## Screening crystals of space group P3m1 for a target volume per atom

Among 15 crystals of space group P3m1, one with a volume per atom of 21.44 Å³ (tolerance 0.20 Å³) is sought. Candidates are calculated one after the other with Stillinger-Weber in LAMMPS. The following table lists the candidates together with their known mean atomic mass.

| candidate | mean atomic mass (u) |
|---|---|
| Hg4TeSeS2 | 134.13 |
| Cd3Hg3Se5S | 113.83 |
| Cd8Se3S5 | 81.03 |
| CdHg2Se3 | 125.08 |
| Cd5HgTeSe5 | 107.09 |
| Zn3Te2S | 80.57 |
| Cd3HgTe2Se2 | 118.87 |
| Zn4TeSeS2 | 66.53 |
| Zn5Cd3S8 | 57.54 |
| Zn5HgTe5S | 99.80 |
| CdHg5Te3S3 | 132.86 |
| Zn3Hg3TeS5 | 90.48 |
| Cd4TeSeS2 | 90.04 |
| Zn2Cd2TeS3 | 72.42 |
| Cd4HgSe5 | 104.51 |

Earlier results for crystals of space group P3m1 show that those with a higher mean atomic mass mostly have a larger volume per atom. This guides the choice of the next candidate.

1. For Zn2Cd2TeS3, the first crystal calculated, the result is 24.21 Å³.
2. This is too high, so a crystal with a lower mean atomic mass is next: Zn5Cd3S8, whose mean atomic mass is 57.54 u. It gives 21.55 Å³.

The search is complete after two runs, with this crystal as the result.